The formation energy across crystals that contain tungsten: finding a match

Here the question is which crystal among 12 crystals that contain tungsten reaches a formation energy of -1.8947 eV/atom, within 0.0900 eV/atom. We calculate the formation energy candidate by candidate with PBEsol in the unnamed plane-wave code. From earlier calculations we know the mean nearest-neighbour distance of each candidate, and these values are collected in the table that follows.

```
candidate  structure  mean nearest-neighbour distance (Å)
Ta3WC2          P3m1                               2.1543
Ir3W        P6_3/mmc                               2.7034
ZrW3C4          R-3m                               2.1849
VW         CsCl type                               2.6397
WO3          P-42_1m                               1.7941
NiW             R-3m                               2.6457
Na6WGeO8          P2                               2.0090
WMoN          I4_1md                               2.0849
TiTaAl5W      P4/mmm                               2.7538
Sr2ZnWO6        I4/m                               2.0627
TaNb2W         F-43m                               2.8036
WMo2            C2/m                               2.7155
```

The choice of candidates is guided by earlier results for crystals that contain tungsten, in which a larger mean nearest-neighbour distance mostly comes with a higher formation energy.

We begin the search with VW, obtaining a formation energy of -0.0852 eV/atom.

Since we are above the target, the next candidate should have a smaller mean nearest-neighbour distance. We choose Na6WGeO8, whose mean nearest-neighbour distance is 2.0090 Å, and get -1.8877 eV/atom.

This is the crystal we wanted, found after two runs.